I want to find which of 8 crystals of four elements has an effective electron mass of 0.41 mₑ, within 0.02 mₑ. I calculate the effective electron mass for one candidate at a time with r2SCAN in VASP. The structures are not relaxed at this level. I took them from a PBE relaxation done beforehand. Here is the band gap of each candidate, as known from earlier work:

| candidate | band gap (eV) |
|---|---|
| AlInBN3 (P3m1) | 0.4 |
| Cd3Hg2SeS4 (R3m) | 0.4 |
| Mg3Zn3Cd2O8 (P3m1) | 1.1 |
| Sr2HfSnO6 (I4/m) | 4.6 |
| LuYAl2O6 (I-42m) | 4.4 |
| Al2GaIn2Sb5 (Cm) | 0.5 |
| HfTi2Ge3O9 (P4mm) | 1.8 |
| Sr2HfPbO6 (I4/m) | 2.6 |

For crystals of four elements, earlier results suggest that when the band gap is larger, the effective electron mass is mostly larger as well. That guides my next pick. Candidate 1 is LuYAl2O6. Result: 0.72 mₑ. The result is above the target, so I picked Sr2HfPbO6, with a smaller band gap of 2.6 eV. Result: 0.40 mₑ. That matches 0.41 mₑ within tolerance, so I have my crystal.